# Searching crystals that contain bismuth for a wanted bulk modulus

Here the candidates are 12 crystals that contain bismuth, and the target is a bulk modulus of 141.08 GPa within 4.00 GPa. We compute it with MACE-MPA-0 in MACE 0.3.16 for one crystal at a time.

Earlier calculations give the volume per atom of each candidate, as listed in the table below.

```
candidate             volume per atom (Å³)
AlFe2BiO6 (R3)                        11.5
Sr2HgBi2 (Ibam)                       36.7
AlCoBi2O6 (P4/mmm)                    11.1
TaNbBi2O8 (P2)                        13.9
RhBiSO2 (P4mm)                        16.5
LaCeAu2Bi2Sb2 (Pmm2)                  26.9
GaCu2BiO4 (P-3m1)                     14.2
LaGa2BiO6 (P-3m1)                     14.2
LiTiSnBiO6 (R3)                       12.4
GdV2BiO8 (I-4m2)                      14.6
AgSnBi (R-3m)                         30.2
Ba2BiPO6 (Fm-3m)                      14.1
```

For crystals that contain bismuth, earlier results suggest a simple rule: a larger volume per atom usually means a lower bulk modulus. We let this rule steer the search. The first candidate is Sr2HgBi2, and its bulk modulus comes out as 31.39 GPa. With the value too low, the next choice is GdV2BiO8, which has a smaller volume per atom of 14.6 Å³ and gives 109.33 GPa. The result is below target, so AlCoBi2O6, with a smaller volume per atom of 11.1 Å³, is next. It gives 142.11 GPa. So this is the crystal we were looking for.